We want to find the biaxial strain in the (001) plane that brings the in-plane stress of Pb3Te2S (I4/mmm) to 0.74 GPa, give or take 0.20 GPa, using PBE in VASP 6.6.1. Runs can be done at -1.6, -0.8, +0.8 and +1.6 %, but not at any setting in between or beyond.

The first run, at +1.6 %, gives 1.59 GPa. Physics helps here: more stretching needs more tensile stress. As the current value is too high, we move to +0.8 %. The result is 0.84 GPa. This result is close enough, so no further runs are needed.